For Si3GeO8 (Fmm2), we looked for the pressure at which the lattice parameter b was 12.46 Å, give or take 0.03 Å. We ran rigid-ion Morse in LAMMPS 22 Jul 2025 at one setting after another. We restricted ourselves to 0, 3, 6 and 12 GPa, because no calculations could be carried out at any other setting.

Our first run was at 0 GPa. It gave 12.74 Å. We were too high at this stage. Since pressure usually shortens the lattice parameters, we moved to 3 GPa, on the side that should correct this. That run gave 12.60 Å. A linear estimate from the last two runs put the target near 6.0 GPa. We used 6 GPa, the closest setting we could take, and obtained 12.46 Å. The value lay within the tolerance, and the search was complete after three runs.

Here are all of the runs from this walkthrough, listed in the order they were made.

| pressure (GPa) | b (Å) |
|---|---|
| 0 | 12.74 |
| 3 | 12.60 |
| 6 | 12.46 |